For MoS2 (P6_3/mmc), the minimum direct gap depends on the strain along [1-100] under uniaxial stress. This search finds the strain along [1-100] under uniaxial stress that gives a minimum direct gap of 1.682 eV, within 0.009 eV. The calculations are done with LDA in Elk. The structures used here come from a prior relaxation with PBE+D3(BJ). Calculations are restricted to the settings -2, -1, 0, +1 and +2 %.

The starting setting is 0 %. The calculated value there is 1.699 eV. The target is lower than this result. A second point is needed to find the direction. At +2 %, the value is 1.618 eV. The results at 0 % and +2 % bracket the target. The next run therefore uses +1 %, which lies between them. It gives 1.656 eV. The results for the neighbouring settings 0 % and +1 % enclose the target of 1.682 eV. Both lie outside the tolerance. The workflow reports 0 % as the closest, with 1.699 eV. A straight line through the two results crosses the target at about +0.4 %.